Determination of the pressure at which Cs2CaSnBr6 (P4/mmm) attains a prescribed band gap

The question addressed here is which pressure yields a band gap of 1.15 eV for Cs2CaSnBr6 (P4/mmm), within 0.02 eV. It is answered by PBE calculations in GPAW. The set of settings for which runs are possible is limited to 0, 0.5, 1 and 2 GPa.

The initial run is performed at 0 GPa and gives 1.31 eV.
Since the value at the extreme setting used first was too high, the search was continued on the only remaining side, with 1 GPa. A value of 1.14 eV was obtained.
The result therefore agrees with the target of 1.15 eV within the tolerance, so no further runs were made. In total, two runs were required.
By interpolating between the calculated points, a setting of about 0.941 GPa is estimated for a value of exactly 1.15 eV.